Formation energy across crystals of space group Pm: finding a match to the target

The aim is to find, among 14 crystals of space group Pm, a crystal whose formation energy is -1.59 eV/atom to within 0.06 eV/atom. Each candidate is calculated in turn with rVV10 using the unnamed code. Below are the candidates together with their mean atomic mass, which is known already.

\begin{tabular}{lr}
\hline
candidate & mean atomic mass (u) \\
\hline
PtMo3Te2Se6 & 101 \\
ZrPtP2Br2 & 85 \\
GePb3Se4 & 126 \\
Al4Si4Te3S & 53 \\
Ge3SnTeSe3 & 88 \\
WMo3O12 & 41 \\
HgSnTeSe & 131 \\
Bi3SbTe6 & 151 \\
CdSn5S6 & 75 \\
GeSnSeS & 76 \\
MgGeSn2O4 & 50 \\
Sn4Te2SeS & 105 \\
HfTiIr2Si4 & 90 \\
Zr4Te3Se4S & 91 \\
\hline
\end{tabular}

For crystals of space group Pm, earlier results show that the formation energy is mostly higher where the mean atomic mass is higher, so the search follows that trend.

1. For the first candidate, Sn4Te2SeS, the calculated formation energy is -0.38 eV/atom.
2. The result is too high, so a crystal whose mean atomic mass is lower comes next. That is WMo3O12 (41 u), which gives -2.13 eV/atom.
3. From a straight line through the last two points, the target should lie at a mean atomic mass of around 61 u. Al4Si4Te3S, at 53 u, is the closest of those left and gives -0.35 eV/atom.
4. Following a linear estimate based on the last two results, a mean atomic mass near 45 u should hit the target. Among the candidates left, MgGeSn2O4 (50 u) is nearest and gives -1.63 eV/atom.

This crystal fits the requirement, so no further candidates need to be checked.